## Finding the strain along [100] under uniaxial stress that gives P2Se3 (P2_1/c) a chosen volume per atom

In this part I wanted to find out at which strain along [100] under uniaxial stress the volume per atom of P2Se3 (P2_1/c) reaches 24.68 Å³, within 0.03 Å³. To answer this I ran calculations with PBE+D3(BJ) in GPAW 26.7.0. Runs were possible only at -1.2, 0, +1.2 and +2.4 %, so I had to choose from these values.

At 0 %, where I began, the value came out as 24.43 Å³.

The value so far was too low. Since stretching a crystal usually gives it more volume, I moved to +1.2 %, which gave 24.66 Å³. The result is within the tolerance, which ended the search after two runs.